### Searching among crystals of space group R3 for a crystal with a chosen band gap

Target for this search: a band gap of 4.419 eV, within 0.200 eV, among 10 crystals of space group R3. Candidates are calculated in turn with r2SCAN+D3(BJ) in the unnamed code. Listed here is volume per atom for the candidates, as found in earlier calculations.

| candidate | volume per atom (Å³) |
|---|---|
| Hf3SeS5 | 22.9 |
| YGa3O6 | 10.5 |
| CaMgSn2O6 | 12.1 |
| YIn3O6 | 13.1 |
| YAl3O6 | 9.5 |
| Zr3SeS5 | 23.3 |
| Mg2SiSnO6 | 9.8 |
| Cu6Hg3As4S12 | 20.0 |
| Zr3Te5Se | 30.1 |
| YV3O6 | 10.7 |

For crystals of space group R3, earlier results indicate that band gap mostly falls where volume per atom is larger. The search uses this to pick candidates.

1. A first calculation on Hf3SeS5 yields 1.257 eV.
2. Too low. Next is CaMgSn2O6, whose volume per atom of 12.1 Å³ is smaller, with a result of 3.529 eV.
3. The value lies below the target. A candidate with a smaller volume per atom is needed. YAl3O6, at 9.5 Å³, gives 5.937 eV.
4. Joining the last two results by a straight line gives a volume per atom of about 11.1 Å³. YV3O6, with 10.7 Å³, is nearest among those left and yields 0.000 eV.
5. Since the result is too low, Mg2SiSnO6 is chosen next for its smaller volume per atom of 9.8 Å³, and it gives 4.455 eV.

This crystal is the one that was looked for, and the search ends here.